## Matching a target electron affinity within films with (11-20) faces

Problem: which of 12 films with (11-20) faces has an electron affinity of 4.44 eV, within 0.10 eV? The electron affinity is calculated with LDA in Quantum ESPRESSO, one candidate at a time. All structures come from an earlier relaxation with PBE, a different method.

The band gap of each candidate is known from earlier calculations:

```
candidate	crystal structure	film	band gap (eV)
GaAlN2(11-20)	P3m1	9.5 Å	2.212
Al5SbAs3P(11-20)	R3m	8.2 Å	0.917
InAlSb2(11-20)	R3m	11.4 Å	0.602
Pb2SeS(11-20)	R-3m	8.6 Å	1.165
LiNbO3(11-20)	R3c	10.4 Å	3.094
AlInSbAs(11-20)	R3m	8.8 Å	0.823
Rb2PdC2(11-20)	P-3m1	10.9 Å	1.135
GeTe(11-20)	R3m	16.9 Å	0.629
BaCO3(11-20)	R3m	8.1 Å	3.839
Cs2IF(11-20)	R-3m	9.6 Å	3.251
Cd2AsCl(11-20)	P3m1	9.0 Å	0.657
AlInAsP(11-20)	P3m1	10.3 Å	1.060
```

Among films with (11-20) faces, a larger band gap has mostly gone with a smaller electron affinity in earlier results, so the search uses this as a guide.

Starting with Cd2AsCl(11-20), the result is 4.74 eV. The result lies above the target, so Al5SbAs3P(11-20), whose band gap is larger at 0.917 eV, is tried. It gives 4.45 eV. This is the crystal that was looked for, so the search ends here.